Using PBE in VASP 6.6.1, we calculate the net spin moment per atom of 8 crystals of space group Cmcm one after another until one reaches 0.28 μB within 0.04 μB. Earlier calculations provide the density of states near the Fermi level for every candidate, as the following table shows.

```
candidate,DOS within 0.2 eV of the Fermi level (states/eV per atom)
VSnH3,0.4
CaFeSO,0.6
Co4Pd,0.9
LaMnSi2,0.4
ZrCoH3,0.4
NaCoF3,1.1
Fe2CoRh,0.9
CoPbSO,0.5
```

In earlier results for crystals of space group Cmcm, the net spin moment per atom is mostly larger where the density of states near the Fermi level is higher. This guides which candidate we examine next. Starting with Fe2CoRh, we find a net spin moment per atom of 2.14 μB. To bring the value down, we select VSnH3, whose density of states near the Fermi level of 0.4 states/eV per atom is lower, and obtain 0.31 μB. This crystal meets the requirement, and no further candidates need checking.